Objective: the pressure at which SrO (rock salt) has a minimum direct gap of 3.166 eV, to within 0.010 eV. Method: PBEsol as implemented in VASP 6.6.1. Calculations are available only at the following settings: 0, 4, 8, 12 and 16 GPa.

Starting at 0 GPa, the calculation returns 3.236 eV. An extreme setting was tried first. Its result was too high, which leaves only the settings on one side of it. Of these, 4 GPa is run next and gives 3.173 eV. As this is within tolerance of the target value, no further runs are needed.